The biaxial strain in the (001) plane at which the mean nearest-neighbour distance of Ga2AsP (P-4m2) reaches 2.376 Å, within 0.001 Å, is sought here by calculations with r2SCAN in GPAW 26.7.0. The settings considered here are restricted to -3, -2, -1 and 0 %.

The first run, at 0 %, yields 2.403 Å. It is known that stretching a crystal usually moves its atoms apart. With the current value too high, the calculation was therefore repeated at -2 %, which yielded 2.385 Å.

From a straight line through the two most recent results, the target is expected at about -3.0 %. The run is made at -3 %, the nearest available setting, and gives 2.376 Å. The target is thus reached within the tolerance, and the search was completed after three runs.